### Tuning the band gap of SnSiO4 (Cmmm) by biaxial strain in the (010) plane

For SnSiO4 (Cmmm), we need the biaxial strain in the (010) plane at which its band gap comes to 3.77 eV within 0.03 eV. We find it with HSE06@PBE runs in GPAW. Before these calculations, the crystal structures were relaxed with PBEsol. The available settings are -1, -0.5, 0, +0.5 and +1 %, and runs are limited to these.

The first run, at 0 %, gives 4.03 eV. That is too high, and one run does not show which way to go, so a second run follows at −1 %. It gives 4.31 eV. Next, a linear estimate: about +0.93 %. The nearest available setting is +1 %, and it gives 3.77 eV. The target of 3.77 eV is thus met within the tolerance after three runs.

Each of the runs just described is listed below, in the order in which it was made.

\begin{tabular}{lr}
\hline
strain (\%) & band gap (eV) \\
\hline
0 & 4.03 \\
-1 & 4.31 \\
1 & 3.77 \\
\hline
\end{tabular}